Which of 13 crystals that contain cadmium has an effective hole mass of 1.50 mₑ, within 0.05 mₑ? To find out, the effective hole mass is calculated with PBEsol in VASP, one candidate at a time. From earlier calculations, the minimum direct gap of each candidate is already known:

```
candidate    structure  minimum direct gap (eV)
MgZn3Cd3Se7        R3m                    0.768
Cd6TeSe5            Cm                    0.309
Al2CdTe2Se2         C2                    1.519
CdGeH2O4            Pm                    1.474
CdPb2Te2Se        P3m1                    1.296
Cd5Hg2S7           R3m                    0.349
CdTe            P6_3mc                    0.664
ZnCd3SeS3           Pm                    1.092
CdAl2O4           Cmcm                    2.826
MgZn3CdSe5         R3m                    0.915
Mg3CdTe4         P-43m                    1.807
Cd2PbTe3          P3m1                    1.107
SrCdAsF         P4/nmm                    0.938
```

Within crystals that contain cadmium, earlier results link a larger minimum direct gap to a larger effective hole mass in most cases. That link steers the choice. Calculated first, ZnCd3SeS3 yields an effective hole mass of 0.31 mₑ. The result lies below the target. We move to a crystal with a larger minimum direct gap, Mg3CdTe4 (1.807 eV), and get 0.34 mₑ. The value falls short, which calls for a larger minimum direct gap. Next comes CdAl2O4, with 2.826 eV, and it yields 1.47 mₑ. That is close enough to the target to end the search, after three runs, with this crystal.